**Crystals that contain iodine screened for a target density**

We search 12 crystals that contain iodine for a density of 4.3 g/cm³, within 0.2 g/cm³. Each candidate needs its own calculation. These use rev-vdW-DF2 in VASP.

We already have the mean atomic mass of each candidate. The table shows these values.

```
candidate,mean atomic mass (u)
TiAsI (P3m1),83.23
WMoP2I2 (P-6m2),99.26
K2ICl (Amm2),60.14
ScInSbI (P-6m2),102.11
CrPI (P-6m2),69.96
Be4IBr6Cl (Pm),56.49
NbMnI6 (P-31m),113.66
Sb4IN (P3m1),104.66
SrIBr (P3m1),98.14
SnICl (Pnma),93.69
SiSI2 (C2/m),78.49
AuBIN (P3m1),87.17
```

Earlier results for crystals that contain iodine show a trend. Those with a higher mean atomic mass mostly have a higher density. We use this to choose the next candidate.

K2ICl is calculated first. Its density is 2.7 g/cm³.

The result is below the target. The next candidate should have a higher mean atomic mass. We take SiSI2, whose mean atomic mass is 78.49 u. It gives 4.2 g/cm³.

The value agrees with 4.3 g/cm³ within the tolerance. So this crystal is the one we wanted.